### MgV2O6 (C2/m): adjusting strain along [100] under uniaxial stress to reach a given band gap

Target: a band gap of 2.455 eV for MgV2O6 (C2/m), to within 0.006 eV, by varying the strain along [100] under uniaxial stress. Calculations were done with PBEsol in VASP 6.6.1. The settings open to us are limited to -1.6, -0.8, 0, +0.8 and +1.6 %.

We started at 0 %, which gives 2.502 eV. The value lies above the target, so a second point at +1.6 % was calculated to fix the direction. It gives 2.455 eV. That meets the tolerance, and the search finishes after two runs.